Here 14 crystals that contain bismuth are screened for a density of states near the Fermi level of 0.490 states/eV per atom, with a tolerance of 0.090 states/eV per atom, by calculating one candidate after the other with PBEsol in PySCF.

Below are the candidates together with their mean atomic mass, which is known already.

| candidate | structure | mean atomic mass (u) |
|---|---|---|
| EuZn2BiP | P3m1 | 104.53 |
| PdBi | NiAs type | 157.70 |
| TbBi | rock salt | 183.95 |
| SmBiTe | P4/nmm | 162.31 |
| YBi | rock salt | 148.94 |
| TiAl2BiO6 | P4/mmm | 40.68 |
| CuAuBiSb | P3m1 | 147.81 |
| LaBi | rock salt | 173.94 |
| SmBi | rock salt | 179.67 |
| HfCoBi | half-Heusler | 148.80 |
| CrCoBi2O6 | P4mm | 62.49 |
| CuAuSnBi | P3m1 | 147.05 |
| ScBi | rock salt | 126.97 |
| InBi | rock salt | 161.90 |

Since earlier results for crystals that contain bismuth show that a higher mean atomic mass mostly comes with a higher density of states near the Fermi level, that relation is used to decide which candidate to try. The first candidate is TiAl2BiO6, and its density of states near the Fermi level comes out at 0.261 states/eV per atom. That is too low, so the next candidate should have a mean atomic mass that is higher: CrCoBi2O6, with 62.49 u. It gives 0.306 states/eV per atom. Following a linear estimate based on the last two results, a mean atomic mass near 151.67 u should hit the target. Among the candidates left, YBi (148.94 u) is nearest and gives 0.155 states/eV per atom. For YBi the value went the wrong way despite the rule of thumb, which shows that the mean atomic mass alone does not decide the outcome. Even so, the search goes on. As the result lies below the target, the search continues with InBi, where the mean atomic mass is higher at 161.90 u, and obtains 0.625 states/eV per atom. A straight line through the last two results puts the target at a mean atomic mass of about 158.18 u. Of the remaining candidates, PdBi comes closest at 157.70 u, and it gives 0.485 states/eV per atom. Since this meets the target value 0.490 states/eV per atom, the search is finished.